We search 13 films that contain sulfur for one with a surface energy of 0.990 J/m² (to within 0.020 J/m²), calculating candidates one by one with Stillinger-Weber in LAMMPS.

We start from the mean nearest-neighbour distance of the candidates, as found in earlier calculations.

| candidate | crystal structure | film | mean nearest-neighbour distance (Å) |
|---|---|---|---|
| ZnHg4S5(11-20) | R3m | 8.3 Å | 2.475 |
| CdHg2Se2S(100) | Cmc2_1 | 12.8 Å | 2.566 |
| CdHgSeS(11-20) | R3m | 8.6 Å | 2.559 |
| Cd5Se2S3(100) | I-4m2 | 8.4 Å | 2.551 |
| ZnCd3Se2S2(010) | Cm | 10.3 Å | 2.469 |
| Zn2CdSeS2(100) | I-4m2 | 9.9 Å | 2.409 |
| Hg3SeS2(010) | Cm | 19.0 Å | 2.552 |
| ZnHg2SeS2(11-20) | P3m1 | 10.4 Å | 2.469 |
| ZnHg2TeS2(100) | Imm2 | 6.4 Å | 2.474 |
| Zn3Cd3TeSe3S2(10-10) | P31m | 12.6 Å | 2.464 |
| Cd6TeS5(100) | C2 | 18.9 Å | 2.549 |
| ZnCd2S3(11-20) | P3m1 | 8.1 Å | 2.428 |
| Zn4SeS3(010) | Cm | 9.6 Å | 2.364 |

Since earlier results for films that contain sulfur mostly pair a larger mean nearest-neighbour distance with a lower surface energy, we choose candidates accordingly. The first candidate is ZnCd3Se2S2(010), with a surface energy of 0.877 J/m². The result is below the target. Next is ZnCd2S3(11-20), with a smaller mean nearest-neighbour distance of 2.428 Å, giving 0.972 J/m². This crystal fits the search, and no further candidates need to be checked.